For WClO2 (P4/mmm), find the biaxial strain in the (001) plane that gives a density of 6.328 g/cm³, within 0.010 g/cm³. Method LDA, program GPAW. Only -0.8, 0, +0.8 and +1.6 % are available as settings.

Beginning at 0 %: 6.237 g/cm³. Because stretching a crystal usually lowers its density and the current value is too low, -0.8 % is tried next. It gives 6.323 g/cm³. This lies within tolerance. No further runs are needed.